Using the unnamed code with HSE06, we calculate the change in volume per atom of one candidate at a time until one of the 9 silver-doped crystals that contain gold comes within 0.008 % of 0.128 %.

For each candidate, the distance to the site's neighbours is known from previous calculations. We list these values first.

```
candidate	crystal structure	defect	mean distance to neighbours (Å)
In3Au4Sn3	P3m1	Ag-doped, cell of 30 atoms	2.88
TiAu	P4/nmm	Ag-doped, cell of 32 atoms	2.98
CaAl8Au4Si	P4mm	Ag-doped, cell of 28 atoms	2.62
Ba3Zn2Au2P4	P-3m1	Ag-doped, cell of 44 atoms	2.66
Ta3Au	Pm-3n	Ag-doped, cell of 32 atoms	2.91
In2Au	antifluorite	Ag-doped, cell of 24 atoms	2.89
Sr2AlGa3Au4	C222	Ag-doped, cell of 30 atoms	2.68
Nb3Au2	I4/mmm	Ag-doped, cell of 25 atoms	3.03
CuAu	P4/mmm	Ag-doped, cell of 32 atoms	2.77
```

Earlier results for silver-doped crystals that contain gold suggest a trend: a larger distance to the site's neighbours usually comes with a smaller change in volume per atom. The choice of candidates follows this trend.

1. We start with Ag-doped In3Au4Sn3. Its change in volume per atom is 0.203 %.
2. Since we are above the target, we move to a larger distance to the site's neighbours. The candidate is Ag-doped Ta3Au (2.91 Å), and it gives 0.127 %.

So this crystal fits the target within the tolerance, and we stop here.